**Setting the bulk modulus of MgP4 (P2_1/c) with the share of P replaced by As: a worked example**

We want the bulk modulus of MgP4 (P2_1/c) to equal 60 GPa, within 1 GPa. The setting we vary is the share of P replaced by As. Each run is a PBEsol calculation in VASP. Keep in mind that only a few settings are available. They are 12.5, 50, 75 and 100 %.

Our starting point is 50 %. There the calculation gives 53 GPa.

The result is below the target. We do not yet know the direction to move. We try 100 % and get 49 GPa.

The direction was wrong. We switch to 12.5 %, on the other side. This yields 60 GPa.

We have hit the target within the tolerance. The search is over.